Finding the shear strain between [110] and [001] for a target mean nearest-neighbour distance in GaAs (zinc blende)

The task is to find the shear strain between [110] and [001] that gives GaAs (zinc blende) a mean nearest-neighbour distance of 2.4786 Å. The result may differ from the target by 0.0010 Å. Each run uses MACE-MPA-0 in MACE 0.3.16. We can run calculations at the following settings only: 0, +1.5, +3 and +4.5 %.

At 0 %, the first run gives 2.4851 Å.

With the starting setting at the edge of what is available and its result above the target, the search can only proceed in one direction. It moves to +1.5 %, where the calculation returns 2.4783 Å.

The result lies within the tolerance. The search took two runs in total.